**Searching crystals that contain sulfur for a wanted density**

The question is which of 12 crystals that contain sulfur reaches a density of 7.010 g/cm³ within 0.200 g/cm³. Each candidate gets its own PBE+D3(BJ) calculation in VASP 6.6.1. Below are the candidates with their known mean atomic mass.

```
candidate  structure  mean atomic mass (u)
BaZrS3          Pnma                  64.9
ZnS           P3_221                  48.7
TiS2           P-3m1                  37.3
BiS        CsCl type                 120.5
PtS2            R-3m                  86.4
CsTa2S4        P-6m2                  89.0
CS3            Im-3m                  27.0
RuS2       CdI2 type                  55.1
MoS2            C2/m                  53.4
CdS             P3m1                  72.2
YS         rock salt                  60.5
TaS2       CdI2 type                  81.7
```

Earlier results for crystals that contain sulfur show that those with a higher mean atomic mass mostly have a higher density. I use this to guide the choice.

Starting with YS, I obtain a density of 4.918 g/cm³. Too low, so I move to a higher mean atomic mass and pick CsTa2S4 (89.0 u). The result is 6.959 g/cm³. This is the crystal I was looking for.